Searching over biaxial strain in the (001) plane for a target strain normal to the plane in FeSe (Cmme)

The aim here is to find the biaxial strain in the (001) plane that gives FeSe (Cmme) a strain normal to the plane of 0.60 %, within 0.10 %. I ran the calculations with rVV10 in the unnamed code. The available settings are -1.5, -0.75, +0.75 and +1.5 %. No runs are possible between or beyond these values.

The search began at −1.5 %, with a result of 1.33 %.

The current value is too high. A crystal that is stretched in a plane usually gets thinner across it, so I chose +0.75 % as the next setting. It gave −0.59 %.

Drawing a straight line through the last two results, I expected the target near −0.64 %. The closest setting I could use was −0.75 %, which gave 0.65 %.

Since this lies within the tolerance, no further runs were needed. The search took three runs in total.